Effect of share of Ge replaced by Ga on the distance to the site's neighbours of Si7Ge4C (Cm)

At which share of Ge replaced by Ga does the distance to the site's neighbours of Si7Ge4C (Cm) reach 2.395 Å, within 0.002 Å? Calculations with PET-OMat-S in UPET 0.3.1 answer this question. Only the following settings are available for the runs: 0, 8.33, 12.5 and 25 %.

A first run at 0 % results in 2.386 Å. A value that is too low, from a first run at an extreme setting, leaves settings on one side only. Next in line was 12.5 %, which gave 2.394 Å. The target of 2.395 Å is met within the tolerance, and no further runs are needed.